At which strain along a shortest lattice vector under uniaxial stress does the band gap of WMoTeSeS2 (single layer) reach 1.35 eV, within 0.01 eV? Calculations with PBE in PySCF 2.15.1 answer this. We use crystal structures that PBEsol relaxed beforehand. The available runs use -0.8, 0, +0.8 and +1.6 %, and nothing lies in between.

The search begins at 0 %, which gives 1.41 eV. We need a second point, because the value is too high and one run does not show the way. At +1.6 % we get 1.35 eV. The result falls within the tolerance, which completes the search.